### The share of As replaced by P at which Al4SbAs3 (Amm2) reaches a target lattice parameter a

At which share of As replaced by P does the lattice parameter a of Al4SbAs3 (Amm2) come to 4.125 Å, within 0.009 Å? Calculations with PBE, run in Quantum ESPRESSO, are used to find out. The settings open to calculation are limited to 0, 33.3, 66.7 and 100 %.

The initial calculation, at 33.3 %, returns 4.099 Å. The result falls short of the target, and a second point is needed to see which way to go. At 66.7 % the value is 4.057 Å. On a linear estimate from the two latest runs, the target lies near 13 %. The nearest setting is 0 %, giving 4.143 Å. No setting meets the tolerance. The target of 4.125 Å lies between the results for the neighbouring settings 0 % and 33.3 %, but neither is close enough. The nearer is 0 %, with 4.143 Å, and a straight line between the two results reaches the target at about 14 %.